# A target maximum lasting d-shell moment sought within crystals of three elements

This entry records the search for a crystal, among 8 crystals of three elements, with a maximum lasting d-shell moment of 2.60 μB, within 0.10 μB. The maximum lasting d-shell moment is calculated with PBEsol+DMFT in w2dynamics, one candidate at a time. The calculations start from structures that had already been relaxed at the PBEsol level. The DMFT results are for the paramagnetic state at 600 K.

The following table lists the maximum instantaneous d-shell moment of the candidates, taken from previous calculations.

```
candidate                 max. instantaneous moment of a d shell (μB)
Mn3GaCo4 (P4/mmm)                                               3.505
ZnCuO2 (P4/mmm)                                                 0.963
Cr2NiS4 (C2/m)                                                  2.994
Mn12Al3Ga (Im-3m)                                               2.594
FeCo2Pt (P4/mmm)                                                2.628
Fe2CoPt (I4/mmm)                                                2.545
YCuO3 (cubic perovskite)                                        0.952
NiPt2Sn (P4/mmm)                                                0.996
```

In earlier results for crystals of three elements, those with a larger maximum instantaneous d-shell moment have, for the most part, a larger maximum lasting d-shell moment. The selection of candidates takes this into account.

The first candidate is Fe2CoPt, whose maximum lasting d-shell moment comes out as 2.11 μB.

This lies below the target. With its larger maximum instantaneous d-shell moment of 2.994 μB, Cr2NiS4 is calculated next and gives 2.62 μB.

The result is within the tolerance, and the search ends with this crystal.